## Determination of the strain along [100] under uniaxial stress at which YSc5N6 (C2/m) attains a specified density

At what strain along [100] under uniaxial stress does the density of YSc5N6 (C2/m) reach 4.475 g/cm³, within 0.004 g/cm³? Calculations with PET-OMat-S in UPET are used to answer this. The settings open to calculation are restricted to 0, +1, +2 and +3 %.

The search begins at 0 %, which gives 4.554 g/cm³. It is known that stretching a crystal usually lowers its density. With the current value too high, the appropriate next setting is therefore +2 %, giving 4.501 g/cm³.

Drawing a straight line through the two latest results gives roughly +3.0 %. The run is made at +3 %, the nearest available, and returns 4.474 g/cm³. This falls within the tolerance of the target, so the search ends.